We look among 16 crystals of the Cu3Au type for one with a minimum optical phonon frequency of 126 cm⁻¹, within 4 cm⁻¹. The candidates are calculated one after the other with MACE-MPA-0, using MACE.

The table below lists the volume per atom of each candidate, taken from earlier calculations.

| candidate | volume per atom (Å³) |
|---|---|
| PtMo3 | 15.7 |
| CdPt3 | 16.5 |
| Co3Ru | 11.7 |
| YPt3 | 17.8 |
| VAg3 | 17.7 |
| Fe3Pd | 13.0 |
| TiNi3 | 11.8 |
| ScGa3 | 17.6 |
| GaCu3 | 12.7 |
| Cu3Pd | 12.9 |
| GdSn3 | 26.4 |
| AgMo3 | 15.9 |
| NbW3 | 17.3 |
| NiMo3 | 14.4 |
| FeCu3 | 12.2 |
| PdMo3 | 15.6 |

Since earlier results for crystals of the Cu3Au type show the minimum optical phonon frequency mostly to be lower when the volume per atom is larger, the candidates are chosen with this in mind. Starting with YPt3, we obtain a minimum optical phonon frequency of 94 cm⁻¹. The result is below the target. We therefore move to a smaller volume per atom and take NiMo3 (14.4 Å³), which gives 120 cm⁻¹. From the last two results, a straight line suggests a volume per atom of about 13.6 Å³. The remaining candidate closest to this is Fe3Pd (13.0 Å³), giving 125 cm⁻¹. The result fits the target, so this is the crystal in question. In all, three runs were made.